This section searches 13 crystals of four elements for a maximum zone-centre phonon frequency without LO shift of 715.6 cm⁻¹, within 20.0 cm⁻¹. Calculations are done individually with the unnamed plane-wave code, using PBEsol.

Values of volume per atom for each candidate, from earlier calculations, are listed below.

| candidate | structure | volume per atom (Å³) |
|---|---|---|
| GaInGeO4 | R3m | 13.0 |
| TaMoCN | Pmm2 | 10.4 |
| Hf2NbCN2 | P3m1 | 11.4 |
| ScPSe2S2 | C2 | 23.9 |
| RuMoSiC | P3m1 | 11.8 |
| VW3CN3 | P3m1 | 9.7 |
| CaBiCN | R3m | 23.1 |
| AlGaSbAs | R3m | 25.7 |
| RbNaBi2F8 | P2/m | 16.7 |
| ZrTi2Pb3O9 | Pmm2 | 13.3 |
| InCuAu2Sn2 | Immm | 19.8 |
| LiInSeS | I2_12_12_1 | 24.0 |
| ScZrTaO6 | P4_2nm | 12.1 |

Earlier results for crystals of four elements show that those with a larger volume per atom mostly have a lower maximum zone-centre phonon frequency without LO shift. This guides the choice of candidates. ScPSe2S2 is calculated first and gives 552.5 cm⁻¹. Too low. Moving to a smaller volume per atom, the next run is InCuAu2Sn2 (volume per atom 19.8 Å³), with a result of 166.7 cm⁻¹. With InCuAu2Sn2 the deviation increased, against the expected trend. The volume per atom alone does not account for the result, so further runs follow. Since the value is below the target, TaMoCN is chosen next for its smaller volume per atom of 10.4 Å³. It yields 683.7 cm⁻¹. The linear estimate is a volume per atom of about 9.8 Å³. Among the candidates not yet calculated, VW3CN3 is closest with 9.7 Å³. It gives 703.0 cm⁻¹. This is the required crystal. The search is complete after four runs.